Among 11 crystals of space group Cm, I searched for one with a mean nearest-neighbour distance within 0.0400 Å of 1.7094 Å, calculating the candidates one at a time with PBEsol in Quantum ESPRESSO 7.5. The table below gives the known mean atomic mass of every candidate.

| candidate | mean atomic mass (u) |
|---|---|
| Al2GaSb3As4P2 | 70.9 |
| Al2GaAs2P | 50.8 |
| HfTi3O8 | 37.5 |
| Ba4Y2ScInSe10 | 93.1 |
| AlGaIn2Sb4 | 101.7 |
| NaLiMgGeO4 | 23.9 |
| In5Sb2As3 | 104.2 |
| Al2Ga2PN3 | 33.3 |
| AlInSbP | 73.6 |
| Al3BN4 | 18.5 |
| CdSiO3 | 37.7 |

Among crystals of space group Cm, earlier results show that those with a higher mean atomic mass mostly have a larger mean nearest-neighbour distance. I used this to guide the choice.

I started with AlGaIn2Sb4, which gives 2.6943 Å.

Too high, so I looked for a lower mean atomic mass and took NaLiMgGeO4 (23.9 u). The result is 1.9862 Å.

The result lies above the target, so the next candidate was Al3BN4, with a lower mean atomic mass of 18.5 u. Its result is 1.7315 Å.

So this is the crystal that the search was meant to find, reached after three runs.